Which of 11 films that contain tantalum has a surface energy of 0.957 J/m², within 0.100 J/m²? The surface energy is calculated for one candidate at a time, with PBEsol in Quantum ESPRESSO. The mean nearest-neighbour distance of each candidate is known from earlier calculations and is listed in the following table.

| candidate | crystal structure | film | mean nearest-neighbour distance (Å) |
|---|---|---|---|
| ZrTaC2(10-10) | R-3m | 5.6 Å | 2.071 |
| TaNb2C3(010) | Immm | 4.4 Å | 2.133 |
| TaNbC2(11-20) | P-6m2 | 5.5 Å | 2.071 |
| Sc2TaNbO8(001) | Immm | 3.4 Å | 2.000 |
| TaNbRu2(100) | P2/m | 13.5 Å | 2.630 |
| Ta3Si4Ge2(001) | C222 | 6.6 Å | 2.601 |
| TaNbAsP(100) | Imm2 | 6.7 Å | 2.471 |
| Ta3CN2(010) | Amm2 | 18.3 Å | 2.060 |
| HfTaNbC3(010) | Imm2 | 6.7 Å | 2.177 |
| TaNO(110) | P2_1/c | 3.5 Å | 1.920 |
| LiTaO3(100) | Cmcm | 13.2 Å | 1.893 |

Since earlier results for films that contain tantalum show that a larger mean nearest-neighbour distance mostly comes with a higher surface energy, the candidates are chosen with this in mind.

Starting with TaNb2C3(010), the surface energy is found to be 1.899 J/m². This is too high, so a crystal with a smaller mean nearest-neighbour distance is chosen next: LiTaO3(100), with a mean nearest-neighbour distance of 1.893 Å. It gives 0.182 J/m². According to a straight line through the last two points, the target lies at a mean nearest-neighbour distance of about 2.001 Å. The remaining candidate closest to this is Sc2TaNbO8(001) (2.000 Å), giving 0.970 J/m². With this value the target of 0.957 J/m² is met within the tolerance, and this crystal is taken as the one sought.